This search looked among 15 crystals that contain germanium for one with an effective hole mass of 0.39 mₑ, within 0.08 mₑ, calculating one candidate after another with MS2 in VASP 6.6.1. Before these calculations, the structures had been relaxed with r2SCAN. The table below lists the band gap of each candidate, taken from earlier calculations.

| candidate | band gap (eV) |
|---|---|
| Ge3Sn3N8 (R-3m) | 0.72 |
| Zn2SiGeP4 (Pc) | 1.45 |
| Si3Ge3N8 (P31c) | 3.92 |
| Sr2Ge (Pnma) | 0.55 |
| Mg2GeSnS6 (R3) | 1.55 |
| Zr2SiGeO8 (I-4) | 4.45 |
| Ge3SnTe4 (Cm) | 0.42 |
| Y2Ge2O7 (C2/m) | 4.39 |
| ZrHfGe2O8 (Pm) | 4.15 |
| Cu4SiGeS6 (P1) | 0.75 |
| Sr2Al3Ge3PbH3 (R3) | 0.58 |
| Zn2SiGeAs4 (Pc) | 0.92 |
| RuGe3O8 (Immm) | 0.62 |
| ZrSi4Ge2SnO16 (Cm) | 3.03 |
| ZrHf2GeO8 (C2/m) | 2.69 |

The choice was guided by earlier results for crystals that contain germanium, in which a larger band gap mostly went with a larger effective hole mass.

First, ZrSi4Ge2SnO16 was calculated: 1.52 mₑ. The result was too high. Next came Zn2SiGeAs4, with a smaller band gap of 0.92 eV, which gave 0.19 mₑ. A straight line through the last two results put the target at a band gap of about 1.24 eV. Of the candidates left, Zn2SiGeP4 came nearest, at 1.45 eV, and gave 0.35 mₑ. This crystal met the target within the tolerance, so the search ended here.